Which pressure gives HfO2 (P4_2/nmc) a band gap of 4.631 eV, within 0.006 eV? Runs with PBE in FLEUR MaX-R8.1 settle it. The calculations use structures relaxed previously with PBEsol. Only 0, 4, 8 and 12 GPa are available as settings for the runs.

We start at 8 GPa and obtain 4.587 eV.

That is too low, and one run does not show which way to go, so a second run follows at 0 GPa: 4.676 eV.

The linear estimate from the last two runs is about 4.0 GPa, so the next run is at 4 GPa, the closest available setting: 4.628 eV.

The result is close enough to 4.631 eV, and the search ends here.